The target is an ionisation energy of 8.3 eV, within 0.1 eV. The candidates are 15 films that contain silicon. They are calculated one after the other with LDA in GPAW 26.7.0. These calculations start from structures already relaxed with PBE.

Earlier calculations give the band gap for each candidate. The values are listed below.

| candidate | crystal structure | film | band gap (eV) |
|---|---|---|---|
| CuSi2P3(11-20) | P3m1 | 3.8 Å | 0.819 |
| Si2SnC3(100) | Imm2 | 9.7 Å | 0.290 |
| SiGe(110) | zinc blende | 15.8 Å, H-capped | 0.812 |
| Si2P2O(010) | Cmc2_1 | 9.5 Å | 1.033 |
| SiSe2(110) | I-42d | 10.6 Å | 1.876 |
| Si2Sn(110) | Imma | 9.7 Å, H-capped | 1.091 |
| Si5PbC6(10-10) | P31m | 14.4 Å | 1.538 |
| SiO2(110) | C222_1 | 4.4 Å | 5.744 |
| SnSiO4(010) | Cmmm | 9.8 Å | 1.058 |
| Si3GeSn2C4(11-20) | P3m1 | 3.4 Å | 0.829 |
| Si5Se2S8(110) | – | 10 Å, Se at the surface | 2.032 |
| Si5S8O2(110) | – | 10 Å, O at the surface | 3.041 |
| Si3Pb2C5(100) | C2 | 15.0 Å | 0.914 |
| TaIrSi2(100) | Pmn2_1 | 4.1 Å | 0.196 |
| SiC(110) | zinc blende | 12.4 Å, H-capped | 1.809 |

We rely on a trend seen in films that contain silicon. There, the ionisation energy is mostly higher when the band gap is larger. The trend applies only to films that contain silicon. Si3Pb2C5(100) is calculated first and gives 4.4 eV. The value falls short. A larger band gap should help, so SiO2(110) (5.744 eV) is next. It gives 8.3 eV. This crystal is the one we were looking for. The search ends after two runs.